For S (P3_121), the goal is a mean nearest-neighbour distance of 2.15 Å, with a tolerance of 0.02 Å. The setting to vary is the share of S replaced by Se, and each run is a PBE+D3(BJ) calculation in ABINIT 10.8.3. The available runs cover 0, 33.3, 66.7 and 100 % and nothing in between.

The search opens at 100 %, where the result is 2.44 Å. The search began at one boundary of the settings, where the value proved too high. Moving to the only side left, it tries 66.7 % and finds 2.27 Å.

A linear estimate from the last two results points to about 43 %. We run the nearest available setting, 33.3 %, and get 2.14 Å. This lies close enough to the target to end the search.